To find the pressure at which HgF2 (fluorite) has a density of 8.99 g/cm³ (within 0.03 g/cm³), calculations were run with PBE using Quantum ESPRESSO 7.5. Calculations exist at 0, 1.5, 3 and 6 GPa. Settings in between were not run.

A first run is made at 6 GPa. It gives 9.40 g/cm³.

At this point the value is too high. The search continues on the side given by the fact that pressure raises the density, which leads to 1.5 GPa and a result of 9.01 g/cm³.

This is within the tolerance, and the search ends after two runs.